Find which of 14 crystals of space group Pmn2_1 has a mean nearest-neighbour distance within 0.0400 Å of 1.3991 Å. Each candidate is calculated in turn, using PET-MAD-S 1.6 in UPET 0.3.1. Known values of mean atomic mass for the candidates:

| candidate | mean atomic mass (u) |
|---|---|
| PdPtSiGe | 101 |
| SiGe3 | 61 |
| MgZnO2 | 30 |
| InCuSe2 | 84 |
| GaHO2 | 26 |
| Sn2SeS | 87 |
| Ga2InSbAsP | 80 |
| Al2AsN | 36 |
| GaBAsN | 42 |
| FeAsCl | 55 |
| CoPdGe2 | 78 |
| InNi2Sb | 88 |
| TaNbO5 | 51 |
| InCuAu2Sn4 | 131 |

For crystals of space group Pmn2_1, earlier results show the mean nearest-neighbour distance is mostly larger where the mean atomic mass is higher. That points the way. We begin with PdPtSiGe, which gives 2.4723 Å. Since the value exceeds the target, we choose a lower mean atomic mass: GaHO2 (26 u), which gives 1.3814 Å. That matches the target within the tolerance, and the search is complete after two runs.